## Tuning the mean nearest-neighbour distance of RuSi (CsCl type) by pressure

I look for the pressure that gives RuSi (CsCl type) a mean nearest-neighbour distance of 2.5486 Å, within 0.0020 Å. Method: PW91, run in SIESTA. Only 0, 3, 6 and 12 GPa can be computed, so I stay with those.

The first run, at 3 GPa, gives 2.5418 Å.
The value so far is too low. Since pressure usually brings the atoms closer together, I moved to 0 GPa, which gave 2.5528 Å.
There is no setting to report. The target sits between the results for the adjacent settings 0 GPa and 3 GPa, and neither is close enough. Of the two, 0 GPa is closer (2.5528 Å). On a straight line between them, 2.5486 Å corresponds to about 1.1 GPa.